## Selecting one of the crystals that contain hydrogen by maximum zone-centre phonon frequency without LO shift

Which of 10 crystals that contain hydrogen has a maximum zone-centre phonon frequency without LO shift of 1752 cm⁻¹, within 100 cm⁻¹? To answer this, candidates are calculated one after another using PBEsol in VASP 6.6.1.

Earlier calculations give the following values of mean nearest-neighbour distance for the candidates.

```
candidate                 mean nearest-neighbour distance (Å)
LiCuHBr (P3m1)                                           2.03
Ag2HIO (Pnma)                                            1.82
InHF2 (P4/mmm)                                           1.97
InH3O3 (P6_3/m)                                          1.16
Na2AlH4ClO4 (P4/nmm)                                     1.39
ZrTiH2 (Pmmm)                                            1.91
Sr2FeH6 (Fm-3m)                                          1.83
BaHI (P4/nmm)                                            2.94
KCuH3 (cubic perovskite)                                 1.99
KPH2SO3 (Cm)                                             1.50
```

The choice is guided by earlier results for crystals that contain hydrogen, in which a larger mean nearest-neighbour distance usually accompanies a lower maximum zone-centre phonon frequency without LO shift. BaHI is taken first, and its maximum zone-centre phonon frequency without LO shift is 800 cm⁻¹. The value falls short of the target, so the next candidate should have a smaller mean nearest-neighbour distance. LiCuHBr, at 2.03 Å, gives 938 cm⁻¹. This is too low, so a crystal with a smaller mean nearest-neighbour distance comes next: Ag2HIO, whose mean nearest-neighbour distance is 1.82 Å. It gives 3561 cm⁻¹. Drawing a straight line through the two latest results gives a mean nearest-neighbour distance of about 1.96 Å. InHF2, with 1.97 Å, is the nearest of those remaining and gives 1813 cm⁻¹. The result is within tolerance of the target, which identifies this as the crystal sought.